The question here is at which biaxial strain in the (0001) plane the mean nearest-neighbour distance of TaNbTe2S2 (P-6m2) reaches 2.6305 Å, within 0.0010 Å. I answered it with PBE+D3(BJ) calculations in GPAW 26.7.0. We were limited to runs at -3, -1.5, 0, +1.5 and +3 %.

The search begins at +1.5 %. Here the result is 2.6405 Å. So far the result is too high. Since stretching a crystal usually moves its atoms apart, the next setting should be −1.5 %. The run with −1.5 % gives 2.6247 Å. I drew a straight line through the last two results. It meets the target at about −0.4 %. The nearest setting is 0 %, which gives 2.6311 Å. This result is within the tolerance of the target. The search ends here.